### Strain normal to the plane of Fe7Co6Ni (P2/m) as a function of biaxial strain in the (001) plane

A target strain normal to the plane of -1.29 %, with a tolerance of 0.10 %, is set for Fe7Co6Ni (P2/m). The required biaxial strain in the (001) plane is located by calculations with MEAM in LAMMPS 22 Jul 2025. No settings other than -1, -0.5, +0.5 and +1 % can be used for runs.

A first run is made at -0.5 % and gives 0.69 %. The value obtained so far is too high. Since a crystal that is stretched in a plane usually gets thinner across it, +1 % was run next, and -1.27 % was obtained. The result is close enough to -1.29 %, so the search is ended. In total, two runs were made.